We look among 11 crystals that contain indium for one whose band gap is 0.832 eV, to within 0.090 eV. Each candidate is calculated separately with PBE in ABINIT. The geometries come from an earlier relaxation with PBEsol, not from the method used for the values.

Known beforehand, the mean atomic mass of the candidates:

```
candidate   structure  mean atomic mass (u)
ScGa2InO6       P-3m1                    40
Ta2InSnS4       P-6m2                    90
AlInBiAs          R3m                   106
AlIn3As2P2         Cm                    73
MnInBr3           R3m                    82
In2SbAs         P-4m2                   107
Al2InN3         P-3m1                    35
YSc2InN4           P1                    44
MnInCl3           R3m                    55
YSc2InN4         C2/m                    44
In4Sb2AsP         R3m                   101
```

Earlier results on crystals that contain indium link the two properties. Where the mean atomic mass is higher, the band gap is mostly smaller, and this guides which candidate to try.

ScGa2InO6 first. Its band gap is 2.212 eV. The result is above the target, so we move to a higher mean atomic mass. MnInBr3 has 82 u and gives 0.887 eV. MnInBr3 gives 0.887 eV, which meets the target of 0.832 eV. That took two runs.